Task: find the pressure at which the lattice parameter c of CuSn (NiAs type) reaches 4.9335 Å, within 0.0060 Å. Calculations with PBEsol in VASP 6.6.1. Runs are available only at 0, 3, 6 and 9 GPa.

First run at 0 GPa gives 4.9869 Å. The result is too high, and pressure usually shortens the lattice parameters. That points to 3 GPa, which was run next and gives 4.9368 Å. That meets the tolerance. No further runs needed.